The aim is to find the share of Ta replaced by Nb at which the band gap of NaTaO3 (cubic perovskite) reaches 1.907 eV, within 0.030 eV. This is determined by calculations with LDA in VASP. No settings other than 0, 25, 50, 75 and 100 % are accessible in the calculations.

The first run, at 0 %, gave 2.216 eV. A value that was too high was obtained with the first run, which used an extreme setting. Settings on one side only are left to be tried. 50 % was run next and yielded 1.894 eV. This is within the tolerance of the target, and the search was ended after two runs.